### Target volume per atom of Nb7MoN8 (Pmm2): scan over biaxial strain in the (010) plane

The task was to find the biaxial strain in the (010) plane at which the volume per atom of Nb7MoN8 (Pmm2) reached 10.890 Å³, within 0.020 Å³. This was answered with calculations using PBE in VASP. The available settings were -1.6, -0.8, 0, +0.8 and +1.6 %, and no runs were made at other values.

A first run was made at 0 %. It gave 10.638 Å³.

The value at that point was too low. Since stretching a crystal usually gives it more volume, the next run used +0.8 %, which gave 10.759 Å³.

Drawing a straight line through the last two results gave about +1.67 % for the target. The run at +1.6 %, the nearest possible setting, gave 10.882 Å³.

The value fell within the tolerance around the target of 10.890 Å³, which ended the search.